# Finding a crystal with the required substitution energy among oxygen-doped crystals

Problem: which of the 12 oxygen-doped crystals has a substitution energy of 1.965 eV, to within 0.100 eV? The substitution energy is calculated with PBE in VASP 6.6.1, one candidate at a time.

The candidates and their distances to the site's neighbours, as found in earlier calculations, are given in the table.

| candidate | crystal structure | defect | mean distance to neighbours (Å) |
|---|---|---|---|
| Zr3HfN4 | Pmmm | O-doped, cell of 32 atoms | 2.3686 |
| B6PN5 | Cm | O-doped, cell of 36 atoms | 1.7899 |
| TaNbN | P31m | O-doped, cell of 27 atoms | 2.1841 |
| Al4PN3 | Pm | O-doped, +1.5% biaxial strain in the (001) plane, cell of 32 atoms | 2.0463 |
| Zr2HfTiN4 | R3m | O-doped, cell of 32 atoms | 2.3173 |
| Ga3AlN4 | P3m1 | O-doped, cell of 32 atoms | 2.0339 |
| ZrC | rock salt | O-doped, cell of 32 atoms | 2.3967 |
| YB2C2 | P4/mbm | O-doped, cell of 30 atoms | 1.9204 |
| TaC | rock salt | O-doped, cell of 32 atoms | 2.3939 |
| Zr3Sn3N8 | R-3m | O-doped, cell of 28 atoms | 2.2583 |
| Si5GeN8 | I-4 | O-doped, cell of 28 atoms | 1.8904 |
| Ti2CN | I4_1/amd | O-doped, cell of 32 atoms | 2.2122 |

For oxygen-doped crystals, earlier results show the substitution energy is mostly lower where the distance to the site's neighbours is larger. That points the way. The calculation for O-doped Si5GeN8, taken first, gives −0.322 eV. Since the value falls short of the target, we choose a smaller distance to the site's neighbours: O-doped B6PN5 (1.7899 Å), which gives 1.916 eV. This crystal therefore meets the requirement, which ends the search.